Finding a crystal with a set band gap among crystals that contain aluminium

The target is a band gap of 1.87 eV, within 0.10 eV. The candidates are 15 crystals that contain aluminium. Each run uses PBEsol in FLEUR on one candidate. Before these calculations, all structures were relaxed with r2SCAN.

The candidates and their known mean atomic mass are listed below.

| candidate | structure | mean atomic mass (u) |
|---|---|---|
| AlWC2 | P3m1 | 58.71 |
| AlBAsN | R3m | 31.68 |
| AlCoRu | half-Heusler | 62.33 |
| Sc6AlInN8 | P2 | 32.72 |
| V4AlGaBi2O16 | P1 | 40.60 |
| Al2InAs2P | Imm2 | 58.27 |
| Al2WMo | C2/m | 83.44 |
| ScAlO3 | Imma | 23.99 |
| LiAlO2 | R-3m | 16.48 |
| Al2InSb3 | Imm2 | 89.01 |
| Sc5Al2P7 | C2/m | 35.40 |
| AlRu7 | Fm-3m | 91.81 |
| ScHfAl | P4/nmm | 83.48 |
| Sc2Al3InN6 | P-3m1 | 30.81 |
| NbAl5Ir2 | I4/mmm | 76.53 |

The choice of candidates is guided by earlier results. For crystals that contain aluminium, those with a higher mean atomic mass mostly have a smaller band gap.

The search starts with ScHfAl. The result is 0.00 eV. The result is too low. So the search turns to a lower mean atomic mass. The choice is Al2InAs2P, at 58.27 u. Its result is 1.23 eV. By a straight line through the last two points, the target lies near a mean atomic mass of 45.15 u. Of the candidates left, V4AlGaBi2O16 is closest, with 40.60 u. It yields 1.92 eV. The result matches the target of 1.87 eV within the tolerance. The search ends with this crystal.